We determine the number of layers at which the ionisation energy of PtS2 (CdI2 type) reaches 6.33 eV to within 0.05 eV, using PBE+D3(BJ) calculations performed with VASP. Calculations could be carried out only at 1, 2, 3 and 4 layers.

An initial calculation at 3 layers yields 5.40 eV. The first value is below the target, and a single point cannot show the trend. A run at 4 layers therefore follows, giving 5.30 eV. Since the previous step led away from the target, the next calculation is placed on the other side, at 1 layer, yielding 6.34 eV. The result agrees with the target of 6.33 eV within the tolerance, which concludes the search.